An estimated Vickers hardness of 3.44 GPa, to within 0.30 GPa, is sought among 11 crystals that contain phosphorus. One candidate at a time is calculated with SevenNet-l3i5 in SevenNet.

In the following table, the bulk modulus known from earlier calculations is shown for each candidate.

\begin{tabular}{lr}
\hline
candidate & bulk modulus (GPa) \\
\hline
Al3AsP2 (P3m1) & 80.6 \\
In5As4P (R3m) & 49.8 \\
AlIn4P5 (R3m) & 63.4 \\
Ga2In2Sb3P (R3m) & 36.2 \\
BP (zinc blende) & 137.9 \\
Ga4SbP3 (Amm2) & 61.0 \\
Al2GaInSbP3 (P1) & 61.5 \\
AlGa3PN3 (Pm) & 119.2 \\
Al5GaPN5 (Cm) & 159.7 \\
AlInSbP (P3m1) & 49.1 \\
B4P3N (P-43m) & 157.9 \\
\hline
\end{tabular}

Earlier results for crystals that contain phosphorus show that a higher bulk modulus mostly goes with a higher estimated Vickers hardness. This is used to guide the choice of candidates. The search is begun with Ga4SbP3, for which 5.06 GPa is obtained. As the value lies above the target, AlInSbP is selected, having a lower bulk modulus of 49.1 GPa. It gives 3.67 GPa. The search is ended here, since this crystal is the one sought. It was found after two runs.